The goal is a Young's modulus of 55 GPa, within 2 GPa, for LiI (rock salt). The setting to adjust is the pressure, and each run uses PBEsol in VASP. The settings that can be run are 0, 1.5, 3 and 6 GPa, and nothing in between.

The search begins at 0 GPa, which gives 37 GPa. Since the starting setting was an extreme one and its result came out too low, the search can only move in one direction. Trying 3 GPa gives 54 GPa. The target of 55 GPa is now met within the tolerance, and the search is complete.